Calculations at the PBE+D3(BJ) level in VASP were used to locate the biaxial strain in the (001) plane at which ZrCl4 (P2/c) attains a density of 2.86 g/cm³, to within 0.01 g/cm³. Runs can be carried out only at -3.6, -2.4, -1.2 and 0 %, with no intermediate settings.

Starting at 0 %, we obtain 2.81 g/cm³. It is known that stretching a crystal usually lowers its density. As the value reached so far is too low, the search moves to the side this points to, where -2.4 % gives 2.90 g/cm³. A straight line through the last two runs reaches the target at about -1.3 %. The nearest available setting is -1.2 %, which gives 2.86 g/cm³. After three runs, the setting -1.2 % yields 2.86 g/cm³, which satisfies the target of 2.86 g/cm³.

The following table gathers the complete set of runs from the preceding discussion, ordered as they were made.

\begin{tabular}{lr}
\hline
strain (\%) & density (g/cm³) \\
\hline
0 & 2.81 \\
-2.4 & 2.90 \\
-1.2 & 2.86 \\
\hline
\end{tabular}